## Finding the uniaxial strain along z that gives BP (zinc blende) the shortest interatomic distance we want

At which uniaxial strain along z does BP (zinc blende) reach a shortest interatomic distance of 1.988 Å, within 0.001 Å? I worked this out with PBE calculations in the unnamed code. Only -1.5, 0, +1.5, +2.5 and +3 % are available as settings for these runs.

The run at +1.5 % came first, with 1.979 Å. With the current value too low, and given that stretching a crystal usually moves its atoms apart, the sensible next step was +3 %. It produced 1.989 Å. The target is met at +3 %, with 1.989 Å, and the search took two runs.